Tuning the density of Sn4SeS7 (R3m) by biaxial strain in the (10-10) plane

At which biaxial strain in the (10-10) plane does the density of Sn4SeS7 (R3m) come to 4.567 g/cm³, within 0.010 g/cm³? We answer this with calculations using PET-MAD-S 1.6 in UPET 0.3.1. Runs are possible only at -2.4, -1.6, -0.8 and 0 %, and the search therefore stays within this set.

Starting at 0 %, we find 4.485 g/cm³. The current value is too low. Since stretching a crystal usually lowers its density, the search moves to −0.8 %, which gives 4.535 g/cm³. Drawing a straight line through the last two results, we expect the target at about −1.31 %. The run at −1.6 %, the nearest setting, yields 4.585 g/cm³. Neither −1.6 % nor −0.8 % gives a result within the tolerance, although the target of 4.567 g/cm³ lies between them and no setting exists in between. The closer of the two is −1.6 % with 4.585 g/cm³. Drawing a straight line between both results, we estimate −1.31 %.